### Search for the shear strain between [1-100] and [11-20] that sets the mean nearest-neighbour distance of Ca2NCl (R-3m)

We determine, with PET-OMat-S calculations in UPET 0.3.1, the shear strain between [1-100] and [11-20] that brings the mean nearest-neighbour distance of Ca2NCl (R-3m) to 2.570 Å within 0.002 Å. The available settings are limited to 0, +1.5, +3 and +4.5 %.

We start at +4.5 %, which gives 2.545 Å. The first run sat at the limit of the available settings and fell short of the target. The next run, with +3 %, gives 2.557 Å. A straight line through the two latest runs meets the target at roughly +1.4 %. The next run is therefore at +1.5 %, the nearest available setting, giving 2.570 Å. The target value 2.570 Å is reached within the tolerance, which ends the search.